I looked for a crystal among 12 crystals of space group P-3m1 that contain sulfur whose density is 3.99 g/cm³, allowing 0.10 g/cm³ either way, using MACE-MPA-0 in MACE on one candidate at a time. Below are the candidates with their known mean atomic mass.

```
candidate,mean atomic mass (u)
Gd2SO2,76
Ge3SeS2,60
K2BaS2,56
ZrTi2Pb3S9,73
Al2GaInS6,43
Zr4SeC2S,62
Au3Bi2PS6,103
AlInCu2S4,50
Cu3Bi2PS6,69
Cd5HgS6,80
Ag3Bi2PS6,80
Ba2TiNbS6,61
```

For crystals of space group P-3m1 that contain sulfur, earlier results suggest that the density is mostly higher when the mean atomic mass is higher. I pick the next candidate with this in mind. I start with Al2GaInS6, which gives 3.55 g/cm³. The value falls short, so the next candidate is AlInCu2S4, with the higher mean atomic mass of 50 u. I get 3.93 g/cm³. That matches the target of 3.99 g/cm³, so the search ends here after two runs.